**Matching a required ionisation energy among films that contain lead**

The search covers 13 films that contain lead for an ionisation energy of 4.513 eV ± 0.070 eV. Each candidate is calculated separately with PBEsol in the unnamed plane-wave code.

For each candidate, the mean nearest-neighbour distance is available from earlier calculations. The values are as follows.

| candidate | crystal structure | film | mean nearest-neighbour distance (Å) |
|---|---|---|---|
| Pb3Te2S(100) | I4/mmm | 8.9 Å | 2.925 |
| Sn2Pb3Te4Se(100) | I4mm | 6.7 Å | 2.877 |
| Ba6Sn3Pb3S4O14(100) | – | 9 Å, S at the surface | 2.235 |
| Pb5Te2Se2S(010) | R3m | 8.8 Å | 2.857 |
| PbTe(001) | – | 10 Å, Pb at the surface | 3.132 |
| Pb3Se2S(010) | Immm | 6.0 Å | 2.755 |
| Ti3Pb2O8(110) | C2/m | 16.0 Å | 1.957 |
| PbSe2(100) | I4/mcm | 12.8 Å | 2.614 |
| WPbS4(001) | I4_1/a | 7.8 Å | 2.301 |
| CdPb4Te5(110) | I4/m | 7.1 Å | 2.934 |
| SnPb3O6(11-20) | R-3 | 5.9 Å | 2.090 |
| MgPbSe2(110) | – | 9 Å, Mg at the surface | 2.684 |
| Hg5Ge3Pb2S5(11-20) | – | 9 Å, Pb at the surface | 2.541 |

Earlier results for films that contain lead show that those with a larger mean nearest-neighbour distance mostly have a lower ionisation energy. This guides the choice of the next candidate. The search starts with Ti3Pb2O8(110): ionisation energy is 5.207 eV. To bring the value down, WPbS4(001) (mean nearest-neighbour distance 2.301 Å, so larger) is tried: 6.045 eV. WPbS4(001) does not follow the rule of thumb. Its result moved away from the target, so mean nearest-neighbour distance alone does not decide. PbTe(001) follows, chosen for its larger mean nearest-neighbour distance of 3.132 Å. Result: 4.528 eV. The result lies within the tolerance, so the search stops at this crystal.